I looked for a crystal among 13 crystals that contain boron with a maximum zone-centre phonon frequency without LO shift of 1020 cm⁻¹, within 30 cm⁻¹, calculating the maximum zone-centre phonon frequency without LO shift for one candidate at a time with MACE-MPA-0 in MACE. The table below gives the mean nearest-neighbour distance of every candidate, taken from earlier calculations.

```
candidate                mean nearest-neighbour distance (Å)
GaBSbP (Pmm2)                                           2.18
InB4Sb4P (I-4)                                          2.20
FeNiW4B4 (C2/m)                                         2.10
LaB5P (P4mm)                                            1.88
Co2NiB (Pnma)                                           2.04
GaB2P3 (Imm2)                                           2.04
Al3In3B2N8 (P3m1)                                       1.82
InB4Sb4As (R3m)                                         2.30
Fe3NiB4 (Imm2)                                          1.95
GaSnBO4 (Pnma)                                          1.66
YBO3 (cubic perovskite)                                 1.90
AlGa2BN4 (P3m1)                                         1.79
CaGeBP (P4/nmm)                                         2.23
```

For crystals that contain boron, earlier calculations show that the maximum zone-centre phonon frequency without LO shift mostly falls as the mean nearest-neighbour distance rises: a larger mean nearest-neighbour distance usually comes with a lower maximum zone-centre phonon frequency without LO shift. This guided my choice.

The maximum zone-centre phonon frequency without LO shift of InB4Sb4P, the first candidate, is 431 cm⁻¹.

Since the result falls short of the target, the next candidate has a smaller mean nearest-neighbour distance. I took AlGa2BN4 (1.79 Å) and obtained 1028 cm⁻¹.

That is within the tolerance of the target, and I stopped the search at this crystal.